# Finding the strain along [0001] under uniaxial stress that gives PbTiO3 (R3m) a chosen band gap

This example asks at which strain along [0001] under uniaxial stress the band gap of PbTiO3 (R3m) equals 2.10 eV, to within 0.01 eV. We answer it by calculations in FLEUR MaX-R8.1 with PBE. Before these calculations, the structures had been relaxed with another method, PBEsol. Calculations are available only at the following settings: -2, -1, 0, +1 and +2 %.

We start at +2 % and obtain 2.24 eV. Since the first run already sat at one end of the range of settings and its value was too high, the remaining candidates all lie on one side of it. Of these, 0 % comes next, and it gives 2.15 eV. A linear estimate from the last two runs puts the target at about -1.1 %. The nearest setting we can use is -1 %, and it gives 2.10 eV. The search therefore ends after three runs, since the result is within the tolerance.